Among 12 crystals that contain platinum, we seek one with a shear modulus of 50.33 GPa (within 3.00 GPa). Candidates are calculated singly, with PET-OMAD-S in UPET 0.3.1, until one meets this. The table below lists the volume per atom of each candidate, taken from earlier calculations.

| candidate | volume per atom (Å³) |
|---|---|
| Pd2PtSnTe4 (P-1) | 23.9 |
| Pt5S4 (P2_1/c) | 16.4 |
| ZrPt3Si3Ge (Pm) | 15.7 |
| V3Pt (Pm-3n) | 13.4 |
| PtSi (zinc blende) | 19.3 |
| Nb3AlPtMo3 (R3) | 16.0 |
| LaZnGaPt (R3m) | 20.7 |
| Ag5Pt3 (R-3m) | 15.8 |
| GaCd3Pt2 (Pn-3m) | 20.4 |
| AlPt (P2_13) | 14.4 |
| Pd5Pt3 (R-3m) | 14.7 |
| Nb5Pt3Si8 (Pm) | 15.0 |

The choice is guided by earlier results for crystals that contain platinum, in which those with a larger volume per atom mostly have a lower shear modulus.

1. The first candidate is PtSi, whose shear modulus comes out as 7.16 GPa.
2. That is too low, so the next candidate is a crystal with a smaller volume per atom: Pd5Pt3, whose volume per atom is 14.7 Å³. It gives 51.78 GPa.

The result fits the target, so this is the crystal in question. In all, two runs were made.